Sought: the pressure that brings the minimum direct gap of Mg2IBr3 (P3m1) to 3.79 eV, within 0.01 eV. Each run uses r2SCAN+rVV10 in VASP 6.6.1. Only the settings 0, 1, 2 and 3 GPa are available for calculation, and no values in between can be run.

A first run at 0 GPa yields 3.70 eV. Since the first run already used an end setting and fell short, the remaining candidates all lie on one side of it. Of these, 1 GPa was tried next and gave 3.75 eV. A linear estimate puts the target at roughly 1.8 GPa, so the next run is at 2 GPa, the closest setting. It gives 3.79 eV. That result is within the tolerance, and the search stops after three runs.